### Which of the crystals that contain arsenic has the wanted minimum direct gap

The question is which of the 8 crystals that contain arsenic reaches a minimum direct gap of 1.81 eV within 0.07 eV. Each candidate gets its own calculation with HSE03 in VASP. Before these calculations, all crystal structures had been relaxed with r2SCAN.

Known beforehand is the mean atomic mass of every candidate:

```
candidate    structure  mean atomic mass (u)
AlGaIn2As4         R3m                 78.25
Sc4AsN3             Cm                 37.10
Ga3SbAs2          P3m1                 80.13
AlIn2AsP2         P3m1                 65.58
GaBAsP            Pmm2                 46.61
In7As6P            R3m                 91.73
Al2AsP           P-4m2                 39.96
Al3Ga2Sb4As       Imm2                 78.24
```

Earlier results for crystals that contain arsenic show that a higher mean atomic mass mostly goes with a smaller minimum direct gap. This guides the choice among the candidates.

The search starts with GaBAsP, whose minimum direct gap is 0.93 eV. Since this falls short of the target, the search moves to a lower mean atomic mass. Sc4AsN3 has 37.10 u and gives 2.04 eV. A straight line through the last two results puts the target at a mean atomic mass of about 39.07 u. Of the candidates left, Al2AsP is closest, at 39.96 u. It gives 1.98 eV. After three runs, the search stops here. The wanted crystal should have a mean atomic mass from 39.96 u to 46.61 u. This follows from the results so far and the search rule. No remaining candidate lies in that window. The closest result was for Al2AsP, with 1.98 eV.